The task is to pick from 8 crystals of space group Cm one whose minimum direct gap is 0.698 eV, to within 0.090 eV. I run r2SCAN+rVV10 calculations in VASP for one candidate after another. I took the crystal structures from earlier relaxations with r2SCAN. Below is the mean atomic mass of every candidate, known before the search.

| candidate | mean atomic mass (u) |
|---|---|
| NbVO5 | 31.98 |
| Mg3Sc2Al3InO12 | 26.22 |
| ZnHgSnTe3 | 127.91 |
| AlGaIn2P4 | 56.28 |
| Ge3Sb2Te3S3 | 85.49 |
| Ti2SnPb3O9 | 65.34 |
| AlGaIn2Sb4 | 101.67 |
| AlGaIn2As4 | 78.25 |

Among crystals of space group Cm, a higher mean atomic mass has mostly gone with a smaller minimum direct gap in earlier results, and this guides my choice.

First I calculate NbVO5: 2.337 eV.

Too high. I move to a higher mean atomic mass and choose AlGaIn2As4 (78.25 u), which gives 0.673 eV.

Answer: AlGaIn2As4. Its value of 0.673 eV meets the target after two runs.